## A target substitution energy among bismuth-doped crystals

Using the unnamed code and PBEsol, the substitution energy of 11 bismuth-doped crystals is calculated one candidate at a time until a value of 1.58 eV within 0.30 eV is found.

Listed below is the change in volume per atom of every candidate, as known from earlier calculations.

| candidate | crystal structure | defect | change in volume (%) |
|---|---|---|---|
| CdSnSb2 | R3m | Bi-doped, cell of 28 atoms | 0.882 |
| MgZnCd2Te4 | Amm2 | Bi-doped, cell of 32 atoms | 0.446 |
| MgZn2Te3 | Imm2 | Bi-doped, cell of 30 atoms | 3.043 |
| MoSiSn | P3_212 | Bi-doped, cell of 27 atoms | 1.448 |
| TaC | rock salt | Bi-doped, cell of 54 atoms | 1.596 |
| PtSi | Pnma | Bi-doped, cell of 32 atoms | 4.341 |
| CdCu2GeTe4 | I-42m | Bi-doped, cell of 32 atoms | 0.358 |
| TiTaNb2N4 | P3m1 | Bi-doped, cell of 32 atoms | 2.999 |
| K2GeSnSb2 | P3m1 | Bi-doped, cell of 48 atoms | 0.724 |
| MgPbTeSe | R3m | Bi-doped, cell of 28 atoms | −0.010 |
| GaP | zinc blende | Bi-doped, cell of 32 atoms | 2.845 |

The choice is guided by earlier results for bismuth-doped crystals, in which a larger change in volume per atom mostly came with a higher substitution energy.

Calculation of the first candidate, Bi-doped K2GeSnSb2, yields 0.57 eV.

With the result too low, Bi-doped MoSiSn is calculated next, as its change in volume per atom of 1.448 % is larger. The value obtained is 1.83 eV.

This is the crystal that was looked for. The search is concluded after two runs.